This page records a search for the biaxial strain in the (001) plane that brings the strain normal to the plane of ZrNbO4 (P-4m2) to 0.4 % (tolerance 0.1 %), using r2SCAN as implemented in VASP. Runs can be carried out at -1.5, -0.75, +0.75 and +1.5 % and at no other settings.

Starting at +1.5 %, the calculation returns -0.7 %.
So far the value is too low. It is known that a crystal that is stretched in a plane usually gets thinner across it. The search therefore continues with +0.75 %, and the result is -0.4 %.
According to a straight line through the last two values, the target should be met at roughly -1.25 %. The run at -1.5 %, the nearest setting available, gives 0.8 %.
From a linear estimate based on the last two runs, about -0.75 % is expected to give the target. The calculation is therefore run at -0.75 % and returns 0.4 %.
The result is within the tolerance, so no further runs are needed. The search required four runs in total.